The share of K replaced by Rb at which the longitudinal speed of sound of KH (rock salt) equals 4.160 km/s within 0.100 km/s is sought. Calculations are carried out with PBEsol in VASP. Runs are possible at the following settings only: 0, 25, 50, 75 and 100 %.

The search is started at 25 %, where 3.894 km/s is found. This value is below the target. Since the direction of the required change cannot be inferred from a single run, a second run is made at 75 %, which gives 3.222 km/s.

The last two runs are joined by a straight line, which meets the target at roughly 5 %. A run at 0 %, the nearest available setting, yields 4.425 km/s. A setting within the tolerance is not found. The results for the adjacent settings 0 % and 25 % lie on either side of the target of 4.160 km/s, each outside the tolerance. Of the two, 0 % is closer, at 4.425 km/s. The target is estimated to be reached at about 12 % by a straight line between them.

The runs described in this section are collected below in the sequence in which they were made.

| share replaced (%) | longitudinal speed of sound (km/s) |
|---|---|
| 25 | 3.894 |
| 75 | 3.222 |
| 0 | 4.425 |